Calculations with PBE in GPAW are used to find the share of In replaced by Ga at which InTe (I4/mcm) attains a lattice parameter a of 8.60 Å, to within 0.02 Å. Calculations are available only at the settings 0, 25, 50, 75 and 100 %.

The search begins at 100 %, where the result is 8.22 Å. The value from the first run, made at the end of the available range, is too low. The search accordingly moves to the settings that remain on one side, beginning with 75 %, which gives 8.26 Å. The last step moved in the right direction but not far enough, so the next run is made at 25 %. It gives 8.45 Å. The value moved toward the target without reaching it, and the search continues further at 0 %, which gives 8.59 Å. With the result inside the tolerance, the search is complete after four runs.

The following table gives all runs in the order in which they were carried out.

| share replaced (%) | a (Å) |
|---|---|
| 100 | 8.22 |
| 75 | 8.26 |
| 25 | 8.45 |
| 0 | 8.59 |